The aim is to find the share of Mg replaced by Ni at which the lattice parameter a of MgTe (NiAs type) comes to 4.0687 Å, within 0.0090 Å. Calculations with r2SCAN in the unnamed code are used for this. Calculations are possible at 0, 66.7, 83.3 and 100 % and at no other settings.

At 100 %, the first calculation yields 3.9909 Å. Since the first run was made at an extreme setting and returned a value that was too low, the search can continue in one direction only. The next run used 83.3 % and gave 4.0512 Å. The last step went the right way but not far enough, so the next run is at 66.7 %. It gives 4.0953 Å. Result: no setting found. The target (4.0687 Å) lies between the values from 66.7 % and 83.3 %, two neighbouring settings, and both miss the tolerance. The closest value is 4.0512 Å, from 83.3 %. A linear estimate between them gives about 77 %.